### In search of the right biaxial strain in the (0001) plane: the mean nearest-neighbour distance of Si3Ge6Sn5 (R3m)

The aim here is to find the biaxial strain in the (0001) plane at which Si3Ge6Sn5 (R3m) attains a mean nearest-neighbour distance of 2.515 Å, to within 0.001 Å. The answer comes from calculations with PBEsol, run in SIESTA 5.4.2. Within this study, a crystal can be computed at -1.5, -1, -0.5 and 0 % only.

The first run, at 0 %, gives 2.530 Å.

It is well established that stretching a crystal usually moves its atoms apart. As the current result was too high, the setting −1 % was the sensible next choice, and it returned 2.520 Å.

On a linear estimate from the last two runs, the target lies near −1.50 %. The nearest setting on offer is −1.5 %, with a result of 2.515 Å.

That is close enough to the target of 2.515 Å, so the search stops after three runs.

The following table summarises each of these runs in turn, from the first to the last.

```json
[
  {"strain (%)": 0, "mean nearest-neighbour distance (Å)": 2.530},
  {"strain (%)": -1, "mean nearest-neighbour distance (Å)": 2.520},
  {"strain (%)": -1.5, "mean nearest-neighbour distance (Å)": 2.515}
]
```